At which share of Rb replaced by Cs does the lattice parameter a of Rb (bcc) reach 5.9584 Å, within 0.0200 Å? Calculations with PBEsol in VASP 6.6.1 answer this. The choice is limited to 0, 25, 50, 75 and 100 %, since runs are possible only there.

The search starts at 75 %, which gives 5.8817 Å. Too low, but a single run gives no direction. A second run at 100 % gives 6.0031 Å. The search ends without a match. Settings 75 % and 100 % are neighbours whose results enclose 5.9584 Å, yet both miss the tolerance. The best available is 100 % (6.0031 Å), and interpolating between the two gives about 91 %.